At what biaxial strain in the (001) plane does the band gap of InAlSb2 (I-42d) reach 0.942 eV, within 0.020 eV? Calculations with HSE06 in PySCF answer this question. A separate relaxation with PBEsol supplied the crystal structures. The available runs are limited to 0, +1, +2 and +3 %.

We begin at 0 %. The result is 1.236 eV.
The opening run sat at one end of the range of settings. Its value is too high. This leaves only the settings on one side. The search continues with +2 %, which yields 0.944 eV.
The tolerance is satisfied. The search therefore ends.